We seek the biaxial strain in the (0001) plane at which the volume per atom of ZnO (wurtzite) reaches 11.626 Å³ within 0.020 Å³, using calculations with PBEsol in Quantum ESPRESSO. The accessible settings are limited to -1.5, -0.75, 0, +0.75 and +1.5 %.

The first run, at 0 %, gives 11.791 Å³. The current value is too high, and stretching a crystal usually gives it more volume. Accordingly, −0.75 % is tried next and yields 11.703 Å³. From a straight line through the last two results, the target lies at about −1.41 %. We run at −1.5 %, the nearest setting available, and obtain 11.613 Å³. The target of 11.626 Å³ is thus met within tolerance, after three runs.